**Finding the right biaxial strain in the (0001) plane for a chosen in-plane stress in AlGaIn2O6 (R3)**

At which biaxial strain in the (0001) plane does the in-plane stress of AlGaIn2O6 (R3) reach -4.63 GPa, to within 0.60 GPa? Calculations with PBE in VASP 6.6.1 can answer that. Not every setting is open to calculation. Runs can be carried out at -1.6, -0.8, +0.8 and +1.6 % only.

To begin with, a calculation at +1.6 % yields 5.78 GPa. It is well established that more stretching needs more tensile stress. Given that the current value is too high, +0.8 % is the natural next choice, and it yields 2.95 GPa.

Drawing a straight line through the last two results points to roughly -1.34 %. The closest setting on offer, -1.6 %, yields -6.33 GPa. The last two points, joined by a straight line, suggest about -1.16 %. Taking the nearest setting, -0.8 %, the result is -3.10 GPa. Here the search comes up empty. Results for the neighbouring settings -1.6 % and -0.8 % enclose the target of -4.63 GPa, but both miss the tolerance. Closest is -0.8 %, at -3.10 GPa, and a straight line between the two results meets the target near -1.18 %.

The table below lists every run described above, in the order in which it was made.

| strain (%) | in-plane stress (GPa) |
|---|---|
| 1.6 | 5.78 |
| 0.8 | 2.95 |
| -1.6 | -6.33 |
| -0.8 | -3.10 |